## Matching a target longitudinal speed of sound within crystals of four elements

We calculate the longitudinal speed of sound of 14 crystals of four elements one by one with PBE in CP2K 2026.2 until one reaches 3.196 km/s within 0.200 km/s. Earlier calculations give the volume per atom for each candidate, as the table lists.

| candidate | volume per atom (Å³) |
|---|---|
| In4SbAs2P (I-42m) | 30.63 |
| K2LaScTe4 (C2/m) | 36.54 |
| Al6SbAs3P2 (P31m) | 23.65 |
| YAl2InN4 (P-42m) | 13.72 |
| LaYB4C4 (P4/m) | 11.02 |
| Cd2WMoO8 (P2) | 13.03 |
| CuAuSnBi (P3m1) | 23.26 |
| BaCa2Ti3O9 (Cmmm) | 12.25 |
| NbCrCN (P3m1) | 9.75 |
| ZrHfCN (P4/mmm) | 12.38 |
| Cs2Sn4Br5Cl5 (Cm) | 36.34 |
| TiSnPb2O6 (P4/mmm) | 13.39 |
| LaSc2S4I (P4/mmm) | 30.97 |
| Zn2GePbO6 (R3) | 11.51 |

Among crystals of four elements, a larger volume per atom mostly goes with a lower longitudinal speed of sound, according to earlier results. The search uses this to pick candidates. The first candidate is Cd2WMoO8, and its longitudinal speed of sound comes out at 4.505 km/s. We are above the target and move to a larger volume per atom: Al6SbAs3P2, at 23.65 Å³, yields 6.016 km/s. Al6SbAs3P2 does not follow the rule of thumb: its result moves away from the target. Other factors besides volume per atom play a part, and we keep searching. We are above the target and move to a larger volume per atom: K2LaScTe4, at 36.54 Å³, yields 3.334 km/s. With this result the crystal matches 3.196 km/s, and the search stops after three runs.